Screening crystals that contain lithium by mean nearest-neighbour distance

We have 10 crystals that contain lithium and want the one whose mean nearest-neighbour distance is 1.854 Å, give or take 0.030 Å. Using LDA in the unnamed plane-wave code, we compute the mean nearest-neighbour distance candidate by candidate. Here are the candidates with their known mean atomic mass:

| candidate | structure | mean atomic mass (u) |
|---|---|---|
| LiAlTe2 | Amm2 | 72.3 |
| LiFeSeS | P3m1 | 43.5 |
| Li2TaVO6 | C2/m | 34.2 |
| Na2Li2Ta3NbO12 | R3 | 44.4 |
| LiTa2AgO6 | R32 | 57.3 |
| LiFeTeS | P3m1 | 55.6 |
| LiPd7 | Fm-3m | 94.0 |
| LiMn2O4 | spinel | 25.8 |
| LiTlSO | P4/nmm | 64.8 |
| Li2SN2O5 | C2 | 15.4 |

We can use a trend from earlier results. For crystals that contain lithium, the mean nearest-neighbour distance is mostly larger where the mean atomic mass is higher.

We begin with LiFeSeS, which gives 2.184 Å.

That is too high, so next we take a crystal with a lower mean atomic mass: LiMn2O4, whose mean atomic mass is 25.8 u. It gives 1.890 Å.

Going by a straight line through the last two points, a mean atomic mass of about 23.6 u should hit the target. The nearest candidate left is Li2SN2O5 (15.4 u), giving 1.437 Å.

Let's close this search. Our rule and the runs so far tell us the right crystal should sit between 15.4 u and 25.8 u in mean atomic mass. There is no remaining candidate in that interval. Of everything we computed, LiMn2O4 came closest, with 1.890 Å.